The task is to find the pressure at which AlInAs2 (P-4m2) has a lattice thermal conductivity at 300 K of 23.64 W/(m K), give or take 0.06 W/(m K). We use PET-MAD-S 1.6+D3(BJ) in UPET 0.3.1 and try one setting after another. Only 0, 0.5, 1 and 2 GPa are available as settings for the runs, and any answer must be chosen from among them.

To get started, we calculate at 0 GPa and obtain 24.85 W/(m K).

Since the first run sat at the edge of the available settings and its value was too high, all remaining candidates lie on one side. Of these, 1 GPa comes next, and it gives 24.40 W/(m K).

We moved the right way, but the target has not been reached yet. The next run, further on at 2 GPa, gives 23.65 W/(m K).

This is close enough to 23.64 W/(m K) to count as a match, so no further runs are needed. In total we made three runs.